Calculations with MACE-MPA-0 in MACE are used to find the biaxial strain in the (10-10) plane at which the strain normal to the plane of Lu3CuTe2S3 (P-62m) equals -4.3 % to within 0.4 %. Within this work, runs are possible at -3, -1.5, +1.5 and +3 % and at no other settings.

Starting at -3 %, the calculation gives 3.6 %. It is known that a crystal that is stretched in a plane usually gets thinner across it. With the present value too high, the next run therefore uses +1.5 %, which yields -2.3 %. According to a linear estimate from the last two runs, the target lies near +3.0 %. The closest available setting, +3 %, gives -4.3 %. With this value inside the tolerance, the search is complete after three runs.